# The density of Au (fcc) as a function of biaxial strain in the (110) plane

The aim is to find, by calculation with r2SCAN+D3(BJ) in VASP, the biaxial strain in the (110) plane for which the density of Au (fcc) equals 18.86 g/cm³ within 0.02 g/cm³. Calculations are available at -2.4, -1.2, 0, +1.2 and +2.4 % and at no other settings.

A first calculation is made at 0 % and returns 18.94 g/cm³.

The value so far is too high. Since stretching a crystal usually lowers its density, the next setting is +1.2 %, which gives 18.87 g/cm³.

That is close enough to the target of 18.86 g/cm³, so no further run is needed.